**Search over strain along [110] under uniaxial stress for a chosen volume per atom of ZnGa4CdO8 (F-43m)**

For ZnGa4CdO8 (F-43m), the strain along [110] under uniaxial stress giving a volume per atom of 11.02 Å³, to within 0.01 Å³, was sought through a series of calculations with PBEsol in VASP. The available settings were limited to -2.4, -1.2, 0, +1.2 and +2.4 %, and no runs were made at other values.

At 0 %, the starting point, the result was 10.98 Å³. +1.2 % was tried next and gave 11.02 Å³. It had been chosen because the value was too low and because stretching a crystal usually gives it more volume. The target of 11.02 Å³ was thereby met within the tolerance, and the search ended after two runs.